## Searching crystals that contain tin for a chosen effective hole mass

Among 10 crystals that contain tin, we search for one whose effective hole mass equals 0.34 mₑ to within 0.02 mₑ. Each candidate is calculated in turn with GLLB-SC in GPAW. The structures used here had previously been relaxed with r2SCAN+D3(BJ). Each candidate's minimum direct gap is known from earlier calculations. These values are shown below.

| candidate | minimum direct gap (eV) |
|---|---|
| Sn2Se3S (P-3m1) | 1.711 |
| HgSnSe2 (R3m) | 0.792 |
| TiSn3Se4S4 (P-3m1) | 0.919 |
| SnS2 (P6_3mc) | 2.678 |
| SnSeS (C2/m) | 1.948 |
| ZrSn2Se3S3 (Cm) | 1.436 |
| Sn3Se2S4 (P-1) | 2.199 |
| GeSnSe2S2 (C2/m) | 0.934 |
| HfSn4Se10 (P-3m1) | 1.565 |
| ZnSn5O6 (Pmm2) | 1.806 |

Among crystals that contain tin, a larger minimum direct gap has mostly gone together with a larger effective hole mass in earlier results, and the search makes use of this.

Starting with Sn2Se3S, we obtain an effective hole mass of 0.60 mₑ. This is too high, so a crystal with a smaller minimum direct gap is chosen next: ZrSn2Se3S3, with a minimum direct gap of 1.436 eV. It gives 0.46 mₑ. Being above the target, this result leads us to GeSnSe2S2, which has a smaller minimum direct gap of 0.934 eV. The calculation returns 0.50 mₑ. The value for GeSnSe2S2 went away from the target rather than toward it. Clearly the minimum direct gap is not the whole story, and the search continues. Since the value is too high, we move to a crystal with a smaller minimum direct gap, namely HgSnSe2 at 0.792 eV. Its result is 0.35 mₑ. Since this result falls within the tolerance, this is the crystal that was sought, found after four runs.